**Mg2Zn3O5 (R3m): volume per atom controlled by pressure**

Target: a volume per atom of 12.67 Å³ ± 0.04 Å³ for Mg2Zn3O5 (R3m). Setting varied: pressure. Method: vdW-DF2, run in SIESTA. The accessible settings are limited to 0, 2, 4, 6 and 8 GPa.

Starting at 0 GPa, the result is 12.88 Å³.

The result so far is too high. As pressure lowers the volume per atom, the search moves to 4 GPa, which yields 12.50 Å³.

A linear estimate from the last two runs gives about 2.2 GPa. The next run uses the nearest setting, 2 GPa, and gives 12.69 Å³.

This matches the target of 12.67 Å³ within the tolerance, so the search ends after three runs.

Summary of all runs, in chronological order:

| pressure (GPa) | volume per atom (Å³) |
|---|---|
| 0 | 12.88 |
| 4 | 12.50 |
| 2 | 12.69 |